### Searching crystals of space group Amm2 for a target longitudinal speed of sound

Our task is to find, among 13 crystals of space group Amm2, a crystal with a longitudinal speed of sound of 4.753 km/s, within 0.100 km/s. Each candidate is calculated in turn with SevenNet-l3i5, using SevenNet.

Earlier calculations provide the volume per atom for each of the candidates, and we collect these values in the table that follows.

| candidate | volume per atom (Å³) |
|---|---|
| B4AsP3 | 12.32 |
| CoNiB2 | 7.92 |
| MgZnGe4O10 | 11.13 |
| Mg14SiAs | 21.93 |
| Mg14SiPb | 22.73 |
| Co5Ir | 11.63 |
| MgZn2CdO4 | 14.06 |
| MnFeNi9Pt | 11.35 |
| TaSbO5 | 14.14 |
| Al4As3P | 22.72 |
| Mg5ZnAl2 | 19.87 |
| In4As3P | 28.87 |
| CsHf2AlS5O | 23.79 |

Earlier results for crystals of space group Amm2 show that those with a larger volume per atom mostly have a lower longitudinal speed of sound, and this guides our choice among the candidates. We start with CsHf2AlS5O, whose longitudinal speed of sound comes out as 4.571 km/s. To raise the result, a candidate with a smaller volume per atom is selected: Mg14SiPb (22.73 Å³), giving 4.316 km/s. Against the rule of thumb, the result for Mg14SiPb moved away from the target, so the volume per atom alone does not settle the matter. We proceed with the next step. As the last result is too low, we pick Mg5ZnAl2, whose volume per atom of 19.87 Å³ is smaller, and find 4.741 km/s. With this result inside the tolerance, we have found the crystal we were looking for.